Minimum direct gap across crystals of space group C2: looking for a match

Goal: among 12 crystals of space group C2, one with a minimum direct gap of 5.4 eV, within 0.2 eV. I run LDA in Quantum ESPRESSO 7.5 on the candidates one after the other. The structures are not relaxed at this level. I took them from a PBE relaxation done beforehand. Candidates with their mean atomic mass, known in advance:

```
candidate,mean atomic mass (u)
SiO2,20.03
GeCO4,24.77
Sc2TaNbO8,40.98
LaYNb2O8,45.13
Ge6Te3Se2S,84.05
SrZrAl6O12,26.64
Li4TaSbO6,35.54
MgGeSn2N4,48.80
SiCO4,17.35
Si2GeO6,24.98
Si2SnCO8,26.24
Si3Ge3N8,29.59
```

From what I have seen before for crystals of space group C2, the minimum direct gap tends to fall as the mean atomic mass rises. I pick candidates on that basis.

1. Starting with Si2SnCO8, I get a minimum direct gap of 2.8 eV.
2. That is too low, so next is a crystal with a lower mean atomic mass: SiCO4, at 17.35 u. It gives 6.1 eV.
3. By a straight line through the last two points, the target lies at a mean atomic mass of about 19.24 u. Of the candidates left, SiO2 is closest with 20.03 u. It gives 5.5 eV.

This is within tolerance, so the search ends here after three runs.